# A search among crystals that contain titanium for a specified formation energy

The aim is to find, among 14 crystals that contain titanium, a crystal whose formation energy is -0.26 eV/atom to within 0.04 eV/atom. Candidates are calculated one after another using PET-OMat-S in UPET 0.3.1. For each candidate, the mean nearest-neighbour distance has already been calculated. These values are as follows.

| candidate | mean nearest-neighbour distance (Å) |
|---|---|
| TiNb4CN4 (C2/m) | 2.1482 |
| Ti3NbMo4 (P4/mmm) | 2.7544 |
| Ti2MnIr (P4/mmm) | 2.6060 |
| HfTi2AlN (Cmcm) | 2.2647 |
| Ti2TaAl8W (Imm2) | 2.7034 |
| Ti2Al2Cu3Ag (Pm) | 2.5461 |
| Ti4ZnAu (C2/m) | 2.8139 |
| Ti3Nb2Cu5 (P3m1) | 2.6587 |
| Ti2TaSiC2 (P-6m2) | 2.2369 |
| TiTe2 (Fd-3m) | 2.7813 |
| Ti2Ta2Si3Ge (Pmm2) | 2.6027 |
| Ti3Co4Cu (R-3m) | 2.4676 |
| TiTa2C3 (I4/mmm) | 2.1812 |
| TiTaNbN3 (P3m1) | 2.1632 |

Among crystals that contain titanium, a larger mean nearest-neighbour distance has in earlier results mostly gone together with a higher formation energy. The search makes use of this tendency.

Ti2MnIr is calculated first. Its formation energy is -0.71 eV/atom. Being too low, the last result points to a larger mean nearest-neighbour distance. TiTe2, with 2.7813 Å, is calculated next and gives -0.67 eV/atom. Since the value falls short of the target, the next candidate has a larger mean nearest-neighbour distance. This is Ti4ZnAu (2.8139 Å), which yields -0.28 eV/atom. This is the crystal that was sought, and the search ends here.